Screening crystals of space group P6_3/mmc that contain oxygen by refractive index

I wanted to find, among 8 crystals of space group P6_3/mmc that contain oxygen, one with a refractive index of 2.588 give or take 0.030. Each candidate was calculated in turn with r2SCAN in the unnamed code. I collected the minimum direct gap of the candidates from earlier calculations in this table:

| candidate | minimum direct gap (eV) |
|---|---|
| GaInO3 | 2.5 |
| Al11InO17 | 4.1 |
| LaCuO2 | 2.8 |
| LiYO2 | 3.9 |
| LiScO2 | 4.3 |
| KTaO2 | 1.5 |
| LiLaO2 | 3.8 |
| ScAuO2 | 2.4 |

I chose the next candidate using a trend from earlier results: for crystals of space group P6_3/mmc that contain oxygen, a larger minimum direct gap mostly means a lower refractive index.

I began with LaCuO2. Its refractive index comes out at 2.138.

To bring the value up, KTaO2 is chosen for its smaller minimum direct gap (1.5 eV). Result: 2.694.

Since the value is too high, the next choice is ScAuO2, whose minimum direct gap is larger at 2.4 eV. The result is 2.571.

That does it: ScAuO2 gives 2.571, close enough to 2.588. It took three runs.